To identify which of 15 crystals of space group R-3m that contain lead has a density of states near the Fermi level of 0.34 states/eV per atom, within 0.02 states/eV per atom, candidates are calculated singly with PBE in SIESTA 5.4.2. For each candidate, the volume per atom from previous calculations is given in the table below.

| candidate | volume per atom (Å³) |
|---|---|
| Ca3La3CdPb | 33.2 |
| AlPb | 26.0 |
| Ca3CdPt3Pb | 23.7 |
| Li4In2SnPb | 20.7 |
| GaPb6Bi | 31.5 |
| TiPbN2 | 13.4 |
| AgAuPb6 | 29.1 |
| Li6ScPb | 19.8 |
| SnPb | 31.0 |
| Li4Cd2SnPb | 19.5 |
| GaHg2PtPb2 | 26.1 |
| GaPb | 27.2 |
| Li4Mg2SnPb | 19.4 |
| La2AgAu4Pb | 23.5 |
| Li4Zn2SnPb | 17.6 |

Among crystals of space group R-3m that contain lead, those with a larger volume per atom have mostly had a higher density of states near the Fermi level in earlier results, and the search uses this as a guide.

1. First, TiPbN2 is calculated. Its density of states near the Fermi level is 0.15 states/eV per atom.
2. With the result too low, the search turns to a larger volume per atom. Li4Zn2SnPb, with 17.6 Å³, gives 0.30 states/eV per atom.
3. Drawing a straight line through the two latest results gives a volume per atom of roughly 18.7 Å³. Among the candidates left, Li4Mg2SnPb (19.4 Å³) is closest and gives 0.23 states/eV per atom.
4. Contrary to expectation, Li4Mg2SnPb gave a result further from the target, so the volume per atom is not the sole determinant. The search proceeds. Since the value falls short of the target, a crystal with a larger volume per atom is chosen next. This is Li4In2SnPb, at 20.7 Å³, which gives 0.35 states/eV per atom.

The result agrees with the target of 0.34 states/eV per atom within the tolerance. The search ends with this crystal.